**Going through crystals of three elements to hit a chosen effective electron mass**

The question is which of 10 crystals of three elements reaches an effective electron mass of 0.16 mₑ, give or take 0.04 mₑ. Each candidate gets its own PW91 calculation in GPAW. The structures themselves were relaxed beforehand with LDA.

Earlier calculations give us the minimum direct gap for each candidate, listed here:

<table>
<tr><th>candidate</th><th>minimum direct gap (eV)</th></tr>
<tr><td>K3NaS2 (Fd-3m)</td><td>1.946</td></tr>
<tr><td>MgZnSe2 (R3m)</td><td>1.775</td></tr>
<tr><td>LaScO3 (P3m1)</td><td>3.921</td></tr>
<tr><td>LaYO3 (P3m1)</td><td>4.456</td></tr>
<tr><td>LaAlO3 (P3m1)</td><td>2.888</td></tr>
<tr><td>Sr2CaF6 (P-3m1)</td><td>7.455</td></tr>
<tr><td>Si4GeSn5 (Imm2)</td><td>0.576</td></tr>
<tr><td>Ge2SiN4 (Pm)</td><td>3.240</td></tr>
<tr><td>Zn6TeSe5 (R3)</td><td>1.341</td></tr>
<tr><td>LaInO3 (P3m1)</td><td>1.823</td></tr>
</table>

For crystals of three elements, a larger minimum direct gap has mostly gone with a larger effective electron mass in earlier results, so that's a useful guide here.

Our first calculation is for Zn6TeSe5, and it gives 0.11 mₑ. This is too low. A crystal with a larger minimum direct gap is next. This is MgZnSe2, with a minimum direct gap of 1.775 eV. It gives 0.14 mₑ. So this is the crystal we were looking for.